The question addressed here is which strain along [0001] under uniaxial stress gives AlGa4InN6 (P3m1) a minimum direct gap of 1.011 eV, to within 0.010 eV. Runs are carried out with PBEsol in Quantum ESPRESSO 7.5. Only the settings -3, -2, -1 and 0 % are available for these runs.

Starting at −3 % yields 1.250 eV.

Next is −2 %, which gives 1.179 eV. It was chosen because the first run, at an extreme of the range, gave a value above the target, so only one side of the range was left to search.

The last two points, joined by a straight line, meet the target at around +0.4 %. Taking the nearest available setting, 0 %, the result is 1.016 eV.

This is within tolerance of the target, so the search ends here.